At which share of Ge replaced by Sn does the lattice parameter c of SiGe3O8 (P2/m) reach 9.21 Å, within 0.03 Å? PBE calculations in VASP are used to find out. Runs are restricted to 0, 33.3, 66.7 and 100 %, with no intermediate settings possible.

We start at 0 % and obtain 8.86 Å.

Too low a value from the first run, made at the outermost setting, leaves one side to search. Running 66.7 % next yields 9.21 Å. The run at 66.7 % gives 9.21 Å, which is close enough to 9.21 Å. In total, two runs were needed.